Among 11 crystals that contain aluminium, we looked for a Debye temperature of 423.4 K to within 9.0 K, calculating one candidate at a time with PBEsol in GPAW 26.7.0.

The volume per atom of each candidate was already known from earlier calculations and is listed below.

| candidate | volume per atom (Å³) |
|---|---|
| Al2HgTe4 (I-4) | 31.6 |
| GaAlSb2 (P-4m2) | 28.8 |
| TiTaAl2 (P4/mmm) | 16.0 |
| AlGa2As3 (Cmc2_1) | 23.0 |
| TaAl2Cu (P4/mmm) | 14.6 |
| Al3As2N (I-4m2) | 17.8 |
| AlGaRu2 (P4/mmm) | 13.3 |
| Al2SbP (P-4m2) | 24.5 |
| AlNi3 (Cu3Au type) | 10.9 |
| Al2InAs2P (I-4m2) | 23.6 |
| Zn3Al3As2PS3 (Cm) | 20.7 |

For crystals that contain aluminium, earlier results indicated that the Debye temperature is mostly lower where the volume per atom is larger. The choice was guided by this.

A first calculation for Al3As2N gave 443.4 K. Too high. The next candidate, AlGa2As3, had a larger volume per atom of 23.0 Å³ and came out at 338.9 K. A straight line through the last two results put the target at a volume per atom of about 18.8 Å³. The nearest remaining candidate was Zn3Al3As2PS3 (20.7 Å³), which gave 386.8 K. The search ended without a match. Based on the results so far and the rule that guided the search, the wanted crystal should have had a volume per atom between 17.8 Å³ and 20.7 Å³, but none of the untried candidates fell in that range. The closest result was that of Al3As2N, at 443.4 K.